Among 10 crystals of space group Cmcm, the aim is to find one with a volume per atom of 28.264 Å³, within 0.900 Å³. The volume per atom is calculated with SCAN in VASP 6.6.1, one candidate at a time. The candidates and their known mean atomic masses are listed below.

| candidate | mean atomic mass (u) |
|---|---|
| LiNbO3 | 29.57 |
| NiC | 35.35 |
| NiB | 34.75 |
| TlCl | 119.91 |
| HfSi2 | 78.22 |
| InI | 120.86 |
| CsLuCdSe3 | 109.53 |
| MgSiO3 | 20.08 |
| MgGeO3 | 28.99 |
| CsLuCdS3 | 86.08 |

For crystals of space group Cmcm, those with a higher mean atomic mass have mostly shown a larger volume per atom in earlier results. The choice of the next candidate follows this pattern.

The calculation begins with CsLuCdSe3 and yields 30.941 Å³. The value exceeds the target, so the search moves to a lower mean atomic mass. The next candidate, CsLuCdS3, has 86.08 u. It yields 27.795 Å³. This crystal meets the target of 28.264 Å³ within the tolerance. Two runs were needed in total.